Problem: at which pressure does the volume per atom of Zn3P2 (Ia-3) reach 15.8 Å³, within 0.1 Å³? We answer this with PET-OMAD-S calculations in UPET 0.3.1. Calculations are available only at the following settings: 0, 5, 10, 15 and 20 GPa.

A first calculation at 15 GPa returns 15.6 Å³. The value so far is too low. Because pressure lowers the volume per atom, the next setting should lie on the side this indicates, so we try 10 GPa. It gives 16.2 Å³. Both neighbours, 10 GPa and 15 GPa, miss the target of 15.8 Å³, although it lies between their results. The nearer is 15 GPa, with 15.6 Å³. By linear interpolation, the target would be met at about 13.3 GPa.